Among 8 crystals that contain germanium, we look for an effective electron mass of 0.51 mₑ, allowing 0.01 mₑ. Candidates are calculated one after another with r2SCAN+rVV10 in VASP 6.6.1. Earlier calculations provide the following minimum direct gaps for the candidates.

| candidate | minimum direct gap (eV) |
|---|---|
| Si2GeO6 (C2) | 5.628 |
| Mg2Ge (antifluorite) | 1.703 |
| GeSnSb4Te8 (C2/m) | 0.391 |
| Ge2N2O (Imm2) | 3.619 |
| Ge3N4 (I-43d) | 2.311 |
| GeO2 (Pbcn) | 2.644 |
| Y2Ge2Te5 (P-3m1) | 1.027 |
| Ge2TeSe (Pmc2_1) | 0.902 |

In earlier results for crystals that contain germanium, candidates with a larger minimum direct gap were mostly those with a larger effective electron mass. This informs which one we try next. We start with Ge2N2O, which gives 0.32 mₑ. Since the value falls short, we try Si2GeO6, whose minimum direct gap is larger at 5.628 eV. It gives 0.51 mₑ. The search ends here, since this crystal is the one that matches 0.51 mₑ.